**Finding the biaxial strain in the (0001) plane that gives HfSnS4 (P3m1) a target volume per atom**

The aim was a volume per atom of 21.689 Å³ for HfSnS4 (P3m1), to within 0.070 Å³, by adjusting the biaxial strain in the (0001) plane. The calculations used PBE+D3(BJ) in VASP 6.6.1. Runs are possible at -2, -1, 0, +1 and +2 % and at no other settings.

At -2 %, the calculation gives 21.571 Å³. At this point the result is too low. It is known that stretching a crystal usually gives it more volume, so the search moves to -1 %. This gives 21.902 Å³. The search ends without a suitable setting. The target of 21.689 Å³ lies between the results for -2 % and -1 %, which are neighbouring settings, but neither result falls within the tolerance. The closer of the two is -2 %, with 21.571 Å³. A linear interpolation between the two results reaches the target at roughly -1.6 %.